# Adjusting biaxial strain in the (100) plane to reach a chosen in-plane stress in MgGeO3 (Cmcm)

Question: at which biaxial strain in the (100) plane does the in-plane stress of MgGeO3 (Cmcm) reach -3.6 GPa, within 0.5 GPa? Calculations with PBEsol in the unnamed plane-wave code are used to find out. We can set up runs at -1, -0.5, +0.5 and +1 % and at no other setting.

Run 1, at +0.5 %, yields 2.2 GPa.

So far the value is too high. Known from physics: more stretching needs more tensile stress. Next run uses -0.5 % and gives -2.3 GPa.

A straight line through the last two runs reaches the target at about -0.79 %. The nearest available setting is -1 %, which gives -4.6 GPa.

Neither -1 % nor -0.5 % comes within the tolerance, though -3.6 GPa lies between their results and no setting lies between them. Nearest: -1 %, with -4.6 GPa. Drawing a straight line between the results gives about -0.78 %.